This search looked for the biaxial strain in the (001) plane that brought the mean nearest-neighbour distance of Si2GeSn (Pmm2) to 2.479 Å, with a tolerance of 0.001 Å, using GFN1-xTB in tblite. Only the settings 0, +1, +2 and +3 % were available for the runs.

The first run, at 0 %, gave 2.464 Å. The run left the value too low. As stretching a crystal usually moves its atoms apart, the setting was moved to +1 %, and the result was 2.472 Å. A straight line through the last two runs reached the target at about +1.9 %. The nearest setting available was +2 %, which gave 2.479 Å. This was within the tolerance of the target, and the search ended after three runs.